## Selection of a crystal by effective electron mass from crystals of space group Pm

To find which of 12 crystals of space group Pm reaches an effective electron mass of 0.330 mₑ to within 0.030 mₑ, candidates were calculated in turn using PBEsol as implemented in VASP 6.6.1.

The candidates and their minimum direct gap, as known from earlier calculations, are set out below.

```
candidate      minimum direct gap (eV)
Zn3CdSeS3                         1.50
Si5PbN8                           1.67
CsLiH2O2                          3.01
NaLiHf4Bi2O12                     3.61
Mg2BeCd2HgTe6                     1.08
Ba4ClF7                           6.06
AlGaInB5N8                        2.53
SiGe4SnN8                         1.90
ScAl3O6                           3.28
AlGa2As2P                         1.12
YScGa2N4                          1.93
Al3In2B3N8                        1.88
```

For crystals of space group Pm, earlier calculations indicate that the effective electron mass is mostly larger where the minimum direct gap is larger. The search made use of this.

A calculation for Mg2BeCd2HgTe6, the first candidate, yields 0.109 mₑ. Since the value falls short of the target, the next candidate is AlGaInB5N8, whose minimum direct gap is larger at 2.53 eV. Its result is 0.775 mₑ. A straight line through the last two results puts the target at a minimum direct gap of about 1.56 eV. Of the remaining candidates, Zn3CdSeS3 comes closest with 1.50 eV, and it gives 0.137 mₑ. Drawing a straight line through the last two points suggests a minimum direct gap of roughly 1.81 eV, and Al3In2B3N8, at 1.88 eV, is the closest candidate left. Its value is 0.322 mₑ. This crystal is therefore the one that was sought, and the search ended there.